Finding the biaxial strain in the (110) plane at which CsCl (CsCl type) reaches a target band gap

I search for the biaxial strain in the (110) plane that brings the band gap of CsCl (CsCl type) to 5.000 eV ± 0.006 eV, calculating with PBE in VASP 6.6.1. The settings I can compute are limited to -0.75, 0, +0.75 and +1.5 %.

Run one, at +0.75 %: 4.950 eV.
The value falls short of the target. With only one run I cannot tell which way to go, so I try 0 %, which gives 4.997 eV.
0 % gives 4.997 eV, which is close enough to 5.000 eV. That completes the search in two runs.